The question here is which strain along [110] under uniaxial stress brings the density of Cu2ZnSnSe4 (I-4) to 5.731 g/cm³, within 0.004 g/cm³. We answer it with PBEsol calculations in VASP. Results can be obtained for -2, -1, 0, +1 and +2 % and nothing in between.

The search opens at −1 %, with a result of 5.751 g/cm³. With the current value too high, we can use a simple physical fact. Stretching a crystal usually lowers its density. Following this, the search moves to 0 % and obtains 5.730 g/cm³. That is close enough, and the search ends. An interpolation between the runs suggests that exactly 5.731 g/cm³ would come at about −0.05 %.